Calculations with the unnamed plane-wave code, using PBE, are performed candidate by candidate in order to find which of 12 silver-doped crystals has a change in volume per atom of 3.127 %, within 0.100 %. Previous calculations provide the distance to the site's neighbours for all of the candidates. These values are given below.

<table>
<tr><th>candidate</th><th>crystal structure</th><th>defect</th><th>mean distance to neighbours (Å)</th></tr>
<tr><td>LuScPt2Bi2</td><td>R3m</td><td>Ag-doped, cell of 24 atoms</td><td>2.934</td></tr>
<tr><td>Si3SnO8</td><td>Immm</td><td>Ag-doped, cell of 48 atoms</td><td>2.050</td></tr>
<tr><td>La2CuO4</td><td>Cmce</td><td>Ag-doped, cell of 28 atoms</td><td>2.169</td></tr>
<tr><td>TiTa2NbC4</td><td>R3m</td><td>Ag-doped, cell of 32 atoms</td><td>2.338</td></tr>
<tr><td>Al2CoNi</td><td>Heusler</td><td>Ag-doped, cell of 32 atoms</td><td>2.608</td></tr>
<tr><td>MgZnO2</td><td>P3m1</td><td>Ag-doped, cell of 36 atoms</td><td>2.239</td></tr>
<tr><td>Ta6In5</td><td>P6_3/mmc</td><td>Ag-doped, cell of 44 atoms</td><td>2.978</td></tr>
<tr><td>TiVSiGe</td><td>Pmm2</td><td>Ag-doped, cell of 32 atoms</td><td>2.830</td></tr>
<tr><td>AlCuSiSe4</td><td>Ama2</td><td>Ag-doped, cell of 42 atoms</td><td>2.615</td></tr>
<tr><td>CoSi</td><td>CsCl type</td><td>Ag-doped, cell of 32 atoms</td><td>2.557</td></tr>
<tr><td>In2Au</td><td>antifluorite</td><td>Ag-doped, cell of 24 atoms</td><td>2.903</td></tr>
<tr><td>Sr2HfRuO6</td><td>C2/m</td><td>Ag-doped, cell of 40 atoms</td><td>2.908</td></tr>
</table>

Which candidate to try is decided with reference to silver-doped crystals, for which earlier work shows that a larger distance to the site's neighbours is mostly accompanied by a smaller change in volume per atom.

First in line is Ag-doped TiVSiGe, with a calculated change in volume per atom of 0.806 %. The value lies below the target, and Ag-doped TiTa2NbC4, whose distance to the site's neighbours of 2.338 Å is smaller, is tried next. The result is 1.792 %. The next candidate, Ag-doped Si3SnO8, has a smaller distance to the site's neighbours, namely 2.050 Å, since the last result was too low. Its value is 3.122 %. The result agrees with the target of 3.127 % to within the tolerance, so this crystal is the one required.